Here's the question: at which share of Se replaced by Te does the lattice parameter a of GaAuGeSe4 (I-4) reach 6.128 Å, to within 0.020 Å? We answer it with MACE-MPA-0 calculations in MACE. Our options for the calculation are 0, 25, 75 and 100 %. Any answer has to be one of these.

We start at 75 % and get 6.076 Å.

That's too low, and from one run we can't tell which way to move, so the next run is at 0 %. It gives 5.807 Å.

If the change were linear, the target would be at about 89 %. Nearest to that is 100 %, and the run there gives 6.130 Å.

Close enough to 6.128 Å, and the search ends after three runs.